### Finding the strain along [0001] under uniaxial stress at which Mg2SnF6 (P-62m) has the desired band gap

At what strain along [0001] under uniaxial stress does the band gap of Mg2SnF6 (P-62m) reach 5.84 eV, within 0.01 eV? This is determined by calculations with PBE0@PBE in GPAW 26.7.0. Before these calculations, the structures were relaxed with PBEsol, which is not the method used here. Runs can be carried out at the following settings only: -1, -0.5, 0, +0.5 and +1 %.

The first run, at 0 %, gives 5.89 eV. As the value is above the target and one run cannot show the direction, the next run is at +0.5 %. The result is 5.93 eV. A linear estimate through the two latest runs gives about -0.62 %. The run at the nearest setting, -0.5 %, yields 5.84 eV. This agrees with the target of 5.84 eV within the tolerance. The search stops.